The question for TiSi2C3 (P3m1) is at which strain along [0001] under uniaxial stress its volume per atom reaches 11.30 Å³, within 0.01 Å³. We answer it with PET-OMat-S calculations in UPET. The available settings are -3, -2, -1 and 0 %, and any answer must come from this list.

At 0 %, the starting point, the result is 11.43 Å³. Our current value was too high. Physics helps here: stretching a crystal usually gives it more volume. That fixes the side of the next setting, −2 %, and the run there gave 11.29 Å³. That result falls inside the tolerance, and the search ends after two runs. Between the runs, an interpolation suggests that 11.30 Å³ would be hit at about −1.86 %.